This entry searches 14 crystals of space group Pm-3m for one with a volume per atom of 13.011 Å³, within 0.600 Å³. Each candidate is calculated in turn with PBEsol in Quantum ESPRESSO 7.5. The mean atomic mass of each candidate is already known and listed below.

| candidate | mean atomic mass (u) |
|---|---|
| Al3NiN | 31 |
| Zr3VC4 | 47 |
| Sc4Se3S | 56 |
| Na4Li8Hg3Pb | 60 |
| GaAl3N4 | 26 |
| Li4ClF3 | 15 |
| NaLi3F4 | 15 |
| Na3AgF4 | 32 |
| CoNi3Si8 | 38 |
| Mg3NCl3 | 28 |
| Mg3PbS4 | 51 |
| HfTa3CN3 | 97 |
| Sc4BiSb3 | 94 |
| BaCa3S4 | 48 |

As a guide, earlier results show that crystals of space group Pm-3m with a higher mean atomic mass mostly have a larger volume per atom.

A first calculation for BaCa3S4 yields a volume per atom of 25.276 Å³. Since the result is above the target, a crystal with a lower mean atomic mass comes next. Li4ClF3, at 15 u, gives 10.530 Å³. A linear estimate from the last two results points to a mean atomic mass of about 21 u. GaAl3N4, at 26 u, is the nearest of those left, and its result is 8.601 Å³. With GaAl3N4, the result went the wrong way. The mean atomic mass alone does not decide the outcome, and the search carries on. Since the result is below the target, a crystal with a higher mean atomic mass comes next. CoNi3Si8, at 38 u, gives 12.794 Å³. This is the crystal that was being looked for, so the search ends here.